### Pressure needed to reach a target volume per atom in AlP (zinc blende)

Using GFN1-xTB in tblite, we determine at which pressure the volume per atom of AlP (zinc blende) comes to 19.58 Å³, within 0.09 Å³. Calculations are available only at the following settings: 0, 2, 4, 6 and 8 GPa.

The first run, at 0 GPa, gives 21.50 Å³.

Because pressure lowers the volume per atom, a result that is too high tells us which side to search on. The next run uses 4 GPa and gives 20.43 Å³.

A linear estimate from the last two results puts the target near 7.2 GPa. We run the closest available setting, 8 GPa, and obtain 19.62 Å³.

Since this lies within the tolerance, the search is finished.